To find which of 12 crystals of space group P1 has a band gap of 1.75 eV within 0.10 eV, I calculated the band gap for one candidate at a time with LDA in SIESTA 5.4.2. Before these calculations, the structures had been relaxed with a different method, PBEsol.

The table below gives the known mean atomic mass of each candidate.

```
candidate	mean atomic mass (u)
GeSeS	61.22
SiGe3N4O2	33.40
ScAl4GaIn2O12	32.21
Si3GeN4O2	24.49
Ge2BiSbTe5	123.78
Mg4Si2GeSnO12	26.84
Y2TaNbO8	48.30
AlBSbAs	58.62
Pd4Te3SeS4	84.64
TiSi2GeN4O2	26.47
ZrHfV2S8	52.34
Pd4TeSe3S4	76.54
```

Looking at earlier results for crystals of space group P1, the ones with a higher mean atomic mass mostly show a smaller band gap, so the mean atomic mass serves as a guide in the choice. I started with Y2TaNbO8, which gives 2.63 eV. We are above the target, so I chose GeSeS, which has a higher mean atomic mass (61.22 u). The calculation gives 1.69 eV. So this crystal is the one, found after two runs.